We seek the biaxial strain in the (100) plane at which AlNiCuMo (P4mm) has an in-plane stress of 4.1 GPa, within 0.4 GPa. The calculations use PET-OMat-S in UPET. The search is limited to the settings -2, -1, +1 and +2 %.

The search begins at -1 %. This gives -2.0 GPa. The value so far is too low. We know that more stretching needs more tensile stress. The next setting is therefore +2 %. It gives 4.1 GPa. The result is close enough to 4.1 GPa. No further run is needed.